Finding the pressure that gives NiSi (Pnma) its desired minimum optical phonon frequency

The aim here is to find the pressure at which NiSi (Pnma) attains a minimum optical phonon frequency of 162.0 cm⁻¹, to within 1.0 cm⁻¹. The answer comes from calculations with PBEsol, run in the unnamed plane-wave code. Calculations are available only at the following settings: 0, 5, 10, 15 and 20 GPa.

A first calculation at 0 GPa yields 156.1 cm⁻¹. The search began at the very edge of the available settings, and that first result fell short. The next step was therefore 5 GPa, and it produced 162.7 cm⁻¹. This meets the target within the tolerance, and two runs were needed in all. For exactly 162.0 cm⁻¹, interpolation between the runs gives a setting of about 4.47 GPa.